We seek, among 12 crystals of space group Immm, a crystal whose band gap is 2.528 eV to within 0.300 eV. Each candidate is calculated in turn using PW91 in FLEUR. The crystal structures were relaxed beforehand with PBEsol.

Known values of the mean atomic mass for the candidates are as follows.

| candidate | mean atomic mass (u) |
|---|---|
| Sc3Al2N5 | 25.9 |
| Zr2TiO6 | 36.3 |
| MnFeNi5Pt | 74.9 |
| Sc2Al2InN5 | 32.9 |
| NaLi2F3 | 15.6 |
| Na2LiF3 | 18.3 |
| TiVSi2 | 38.7 |
| WMo2Si6 | 60.5 |
| Li2PdO2 | 30.5 |
| Ca2CuO3 | 31.9 |
| SiGe3O8 | 31.2 |
| LuTa2AlO8 | 57.7 |

Earlier results for crystals of space group Immm show that those with a higher mean atomic mass mostly have a smaller band gap. This guides the choice of the next candidate. The first run concerns TiVSi2 and gives 0.000 eV. The result is below target, so a lower mean atomic mass is called for. Na2LiF3 has 18.3 u and comes out at 6.832 eV. A linear estimate based on the last two runs points to a mean atomic mass of about 31.2 u. SiGe3O8, at 31.2 u, is the nearest remaining choice and gives 2.306 eV. The condition is satisfied, and the search is complete after three runs.